The question is at which biaxial strain in the (100) plane the minimum direct gap of CsAuI3 (I4/mmm) reaches 0.767 eV, within 0.006 eV. I answered it with PBE calculations in Quantum ESPRESSO. The only settings I can do runs at are -2.4, -1.2, 0, +1.2 and +2.4 %.

My first run was at +2.4 %, which gives 0.850 eV.

With the first run placed at one end of the range of settings and its result too high, all remaining candidates lie on a single side. Among them, 0 % comes next, and it gives 0.804 eV.

A linear estimate from the last two runs gives roughly -1.9 %, so the next run was at -2.4 %, the closest I can do, with 0.731 eV.

Fitting a straight line to the last two points puts the target near -1.2 %, so I ran the closest available setting, -1.2 %, and got 0.765 eV.

That falls inside the tolerance, and the search took four runs in total.